## Finding the pressure that gives RuGeSe4 (Cmmm) a chosen lattice parameter b

At which pressure does the lattice parameter b of RuGeSe4 (Cmmm) reach 8.3184 Å, to within 0.0060 Å? Calculations with PBE in CP2K 2026.2 answer the question. The available runs cover 0, 0.5, 1 and 2 GPa and nothing in between.

A first run at 0 GPa returns 8.3817 Å. So far the result is too high, and pressure usually shortens the lattice parameters. That points the search toward 1 GPa, where the value becomes 8.3145 Å. The value meets the target of 8.3184 Å within the tolerance. The search is complete after two runs.